A target elastic constant C12 among crystals that contain silver

Below, 15 crystals that contain silver are examined one at a time until one has an elastic constant C12 within 4.00 GPa of 45.40 GPa. Each elastic constant C12 is calculated with LDA in SIESTA.

The table below lists the volume per atom of each candidate, taken from earlier calculations.

```
candidate          structure  volume per atom (Å³)
LiTaNbAgO6                R3                  11.1
LiAlAg2              Heusler                  14.8
MgAgF3      cubic perovskite                  11.3
ZrZnAg2              Heusler                  16.5
Ag3Au2                  R-3m                  16.4
LiAgH2                  R-3m                   8.8
LiAl2AgSe4               I-4                  23.0
YAgO2                   R-3m                  15.8
SrAgO2                P4/mmm                  14.1
LiAgGeN2               P-4m2                  11.7
CuAgI2                  P3m1                  29.1
AgInTe2                I-42d                  32.1
BaNiAgP2               I-4m2                  18.8
AgI                 wurtzite                  32.7
MgAgP                  P-62m                  16.8
```

For crystals that contain silver, earlier results suggest that a larger volume per atom usually comes with a lower elastic constant C12, and the search follows this.

1. First we calculate AgI, which gives 38.03 GPa.
2. The value lies below the target. The next candidate, AgInTe2, has a smaller volume per atom of 32.1 Å³ and yields 47.32 GPa.

This crystal is the one the search was for. It took two runs to find it.